### Screening of crystals that contain nitrogen by formation energy

Among 10 crystals that contain nitrogen, a crystal with a formation energy within 0.040 eV/atom of -0.524 eV/atom is sought. Each candidate is calculated in turn with rev-vdW-DF2, using Quantum ESPRESSO 7.5. Values of the mean nearest-neighbour distance for all candidates were available from earlier calculations and are collected below.

\begin{tabular}{lrr}
\hline
candidate & structure & mean nearest-neighbour distance (Å) \\
\hline
AuBiNCl & R3m & 2.5496 \\
Al2B4Sb3N3 & P3m1 & 2.0235 \\
BeSiN2 & P-6m2 & 1.6890 \\
SnH4N2F2 & C2/m & 1.3224 \\
GaB3P2N2 & P-6m2 & 1.7822 \\
GaBN2 & P-62m & 1.5662 \\
Ga5BN6 & P-62m & 1.7220 \\
PbCSNCl & P2\_1/m & 1.9336 \\
CdSiNCl & P3m1 & 2.1024 \\
B3AsN2 & R32 & 1.5556 \\
\hline
\end{tabular}

The choice is guided by earlier results for crystals that contain nitrogen, in which a larger mean nearest-neighbour distance mostly coincides with a higher formation energy.

Starting with Ga5BN6, the result is -0.297 eV/atom. Above the target, the search moves to a smaller mean nearest-neighbour distance and takes B3AsN2 (1.5556 Å). This gives -0.531 eV/atom. This crystal satisfies the tolerance and is the one looked for, and the search concludes after two runs.